The question here is which of 10 crystals that contain arsenic has a minimum direct gap of 1.18 eV, within 0.05 eV. The minimum direct gap is calculated with HSE06@PBE in GPAW 26.7.0, one candidate at a time. These calculations start from structures previously relaxed with PBEsol. The following table gives the known mean atomic mass for every candidate.

| candidate | structure | mean atomic mass (u) |
|---|---|---|
| Al4As3P | P3m1 | 45.46 |
| Ga2InAsP2 | P3m1 | 65.19 |
| AlGaAsP | P3m1 | 50.65 |
| Al2GaAs3 | I-4m2 | 58.08 |
| Al5AsP4 | I-4 | 33.37 |
| Ga2InAsP2 | I-4m2 | 65.19 |
| Al3AsP2 | Imm2 | 36.30 |
| GaAs | R-3m | 72.32 |
| Al6SbAsP4 | Cm | 40.21 |
| Ga3SbAsP | Cm | 72.80 |

In earlier results for crystals that contain arsenic, the mean atomic mass and the minimum direct gap mostly move in opposite directions, those with a higher mean atomic mass having a smaller minimum direct gap. We follow this trend in choosing. A first calculation for Ga3SbAsP yields a minimum direct gap of 1.12 eV. That falls short, so a crystal with a lower mean atomic mass is next. For GaAs, with a mean atomic mass of 72.32 u, we find 1.21 eV. That settles the search: this crystal is the one that was looked for.